The target is a maximum zone-centre phonon frequency without LO shift of 225.37 cm⁻¹, with a tolerance of 10.00 cm⁻¹, among 15 crystals of space group Pm. Each candidate is calculated separately with MACE-MPA-0 in MACE. Every candidate has a known mean atomic mass, shown in the following table.

```
candidate    mean atomic mass (u)
V3CoNi3Si                      52
Co2Ni2SiGe3                    60
Nb7NiSi8                       58
BaSrGa2As2                     86
TiNb2WO8                       45
CoNiSi4Ge2                     47
CoPd3Si2Ge2                    72
Cd4Te2SeS                     102
CoCuSiGe                       56
V5Ni4Pt4Ge3                    93
NiPd3Si2Ge2                    72
Fe5Ni4Pt3                      92
Nb3NiSi4                       56
Nb2W2Si7Ge                     69
La8Se3S3N4                     83
```

Earlier results for crystals of space group Pm show that those with a higher mean atomic mass mostly have a lower maximum zone-centre phonon frequency without LO shift. That guides the choice of the next candidate.

For CoCuSiGe, the first candidate, the result is 347.61 cm⁻¹. The last result lies above the target. Going to a higher mean atomic mass, the choice is La8Se3S3N4 with 83 u, giving 476.82 cm⁻¹. The result for La8Se3S3N4 moved away from the target, against the rule of thumb, so the mean atomic mass is not all that matters here. The search goes on. To bring the value down, the next candidate has a higher mean atomic mass: V5Ni4Pt4Ge3 (93 u). The result is 254.70 cm⁻¹. The result is above the target, so I moved to a crystal with a higher mean atomic mass, namely Cd4Te2SeS at 102 u. It gives 235.05 cm⁻¹. That matches the target within the tolerance, so the search stops with this crystal.